Here's a search through 14 sheets that contain molybdenum for a minimum direct gap of 0.4 eV (tolerance 0.1 eV). Each minimum direct gap is a PBE+D3(BJ) calculation in VASP 6.6.1, done one candidate at a time. The table below lists the mean nearest-neighbour distance of each candidate, as known from earlier calculations.

<table>
<tr><th>candidate</th><th>form</th><th>mean nearest-neighbour distance (Å)</th></tr>
<tr><td>V2MoSiO10</td><td>2 layers</td><td>1.676</td></tr>
<tr><td>WMo2Se6</td><td>single layer</td><td>2.532</td></tr>
<tr><td>TaNbMo2O11</td><td>2 layers</td><td>1.813</td></tr>
<tr><td>MoAsBr</td><td>single layer</td><td>2.584</td></tr>
<tr><td>Mo3Te2Se3S</td><td>2 layers</td><td>2.525</td></tr>
<tr><td>WMo2Se2S4</td><td>2 layers</td><td>2.427</td></tr>
<tr><td>MoTeS</td><td>3 layers</td><td>2.502</td></tr>
<tr><td>W2Mo2Te3S5</td><td>2 layers</td><td>2.477</td></tr>
<tr><td>MoTeSe</td><td>parallel, Se over Te</td><td>2.599</td></tr>
<tr><td>ZrMo2O8</td><td>single layer</td><td>1.791</td></tr>
<tr><td>Mo2TeSe3</td><td>single layer</td><td>2.561</td></tr>
<tr><td>WMo2Se3S3</td><td>single layer</td><td>2.445</td></tr>
<tr><td>MoAsI</td><td>single layer</td><td>2.648</td></tr>
<tr><td>WMoS4</td><td>3 layers</td><td>2.403</td></tr>
</table>

What helps here is that, in earlier results for sheets that contain molybdenum, a larger mean nearest-neighbour distance has mostly come with a smaller minimum direct gap. So the mean nearest-neighbour distance can guide which one to check.

I started with Mo3Te2Se3S, which gives 1.3 eV.

Too high. Moving to a larger mean nearest-neighbour distance, the next candidate is MoAsI (2.648 Å), which gives 0.4 eV.

This one meets the target of 0.4 eV, so the search ends here after two runs.